Runs with PBE in VASP are used to determine the pressure at which CaSc2NbO6 (R32) has a mean nearest-neighbour distance of 1.995 Å, within 0.001 Å. Results can only be obtained for 0, 3, 6 and 9 GPa.

The search begins at 9 GPa, which gives 1.986 Å. At this stage the result is too low. It is known that pressure usually brings the atoms closer together, so the search moved to 3 GPa, which gave 1.996 Å. That is close enough to the target of 1.995 Å, and the search stops after two runs. An interpolation between the runs puts the point of exactly 1.995 Å at roughly 3.60 GPa.